Adjustment of biaxial strain in the (001) plane to set the effective hole mass of ZrTiN2O (Cc)

Calculations with PBE in VASP were used to find the biaxial strain in the (001) plane giving ZrTiN2O (Cc) an effective hole mass of 1.62 mₑ, within 0.02 mₑ. Only the settings -3, -2, -1 and 0 % were available for the runs.

The first run, at 0 %, gave 1.48 mₑ. With the first run already at the end of the available settings and its result too low, only one side was left to search. The run at -1 % followed and gave 1.57 mₑ. The last two runs, joined by a straight line, met the target near -1.6 %. The next run used -2 %, as near as was available, and gave 1.66 mₑ. Neither -2 % nor -1 %, adjacent among the available settings, gave a result within the tolerance, although 1.62 mₑ lay between their results. Interpolating linearly between the two suggested about -1.6 %. The better result came from -2 %, with 1.66 mₑ.